The question here is at which pressure the lattice parameter c of PtRu9 (P-6m2) reaches 21.4417 Å, within 0.0100 Å. I answered it with PET-MAD-S 1.6 calculations in UPET. Keep in mind that we can run it at 0, 2.5, 5 and 10 GPa, and at no other setting.

At 0 GPa, the first calculation gave 21.5549 Å. Up to now the value is too high. It is known that pressure usually shortens the lattice parameters. Following that, the search moves on to 5 GPa, where the result is 21.4351 Å. That meets the target within the tolerance, so there was no need to go further. In all, the search used two runs.